Search among crystals that contain nitrogen for a given static permittivity

I am looking for a crystal among 14 crystals that contain nitrogen whose static permittivity is 40.0, give or take 1.0. Each candidate is calculated separately with PBE in VASP.

The candidates and their minimum direct gaps, taken from earlier calculations, are listed below.

| candidate | structure | minimum direct gap (eV) |
|---|---|---|
| ZrSi5N8 | I-4 | 3.28 |
| Si3N4 | I-43d | 4.21 |
| Sc2GaN3 | Immm | 1.71 |
| Al2GaN3 | Cmc2_1 | 3.25 |
| Sr2IN | R-3m | 1.94 |
| TiSiN2O | P2_1 | 2.44 |
| NaNO2 | Imm2 | 2.62 |
| Si3Ge3N8 | R3 | 2.91 |
| Li2ZrN2 | P-3m1 | 2.38 |
| GaInB2N4 | P-42m | 1.76 |
| ZnAl6SiN8 | Pm | 3.79 |
| ScNbN2O | Cmmm | 1.54 |
| BN | wurtzite | 8.22 |
| Al2Ga3N5 | I-4m2 | 2.30 |

Earlier results for crystals that contain nitrogen show that those with a larger minimum direct gap mostly have a lower static permittivity. This relation guides the choice among the candidates.

I began with BN. Its static permittivity comes out as 6.9.

Below the target, so next comes Si3N4, whose minimum direct gap is smaller at 4.21 eV. It gives 9.4.

Since the result is below the target, I picked a crystal with a smaller minimum direct gap: Li2ZrN2, at 2.38 eV. It gives 39.8.

This crystal meets the criterion, so I stopped after three runs.